We search for the biaxial strain in the (001) plane that sets the minimum direct gap of MgGeN2 (Pna2_1) to 2.69 eV within 0.02 eV. Each run uses PBEsol in GPAW. Calculations are available only at -1.5, -0.75, 0, +0.75 and +1.5 %.

The first run, at 0 %, gives 2.80 eV.

This is above the target. We probe a second setting, +0.75 %, to find the trend. The result is 2.68 eV.

With this result inside the tolerance, the search stops.

Interpolating the runs, we estimate that +0.688 % would give exactly 2.69 eV.